## Which biaxial strain in the (0001) plane gives Zr2HfTi2N5 (R-3m) the wanted mean nearest-neighbour distance

At which biaxial strain in the (0001) plane does Zr2HfTi2N5 (R-3m) have a mean nearest-neighbour distance of 2.1651 Å, within 0.0010 Å? The calculations below, done with PBEsol in VASP 6.6.1, answer this. Settings other than -2.4, -1.6, -0.8 and 0 % cannot be run.

I started at 0 %, which gives 2.1881 Å. The value so far is too high. Since stretching a crystal usually moves its atoms apart, the next run was −0.8 %, which gave 2.1802 Å.

A straight line through the last two runs reaches the target at about −2.33 %. The nearest available setting is −2.4 %, which gives 2.1645 Å. This meets the target of 2.1651 Å within the tolerance, and the search stops after three runs.